Target: a mean nearest-neighbour distance of 2.4405 Å (tolerance 0.0002 Å) for W4Se3S5 (Cm), to be reached by adjusting the strain along [001] under uniaxial stress. Method PBE+D3(BJ), code VASP. Only the settings -1, -0.5, 0, +0.5 and +1 % are available for runs.

At -1 %, the result is 2.4331 Å. Value too low. The correction follows from the fact that stretching a crystal usually moves its atoms apart, so 0 % is run next and gives 2.4393 Å. Not yet far enough. The search continues to +0.5 %, where the result is 2.4406 Å. This is within the tolerance, and the search ends after three runs. An interpolation between the runs gives about +0.462 % for exactly 2.4405 Å.